Which biaxial strain in the (001) plane gives PdPtSiGe (P2_1/m) a volume per atom of 15.904 Å³, within 0.010 Å³? We address this with PET-OMat-S calculations in UPET 0.3.1. Calculations are available only at -1, -0.5, 0, +0.5 and +1 %.

We begin with 0 %, which gives 16.023 Å³. The current result is too high. It is known that stretching a crystal usually gives it more volume. This points to −1 %, which yields 15.900 Å³.

It matches 15.904 Å³ within the tolerance. The search ends after two runs. The exact value 15.904 Å³ corresponds to roughly −0.967 %, by interpolation between the runs.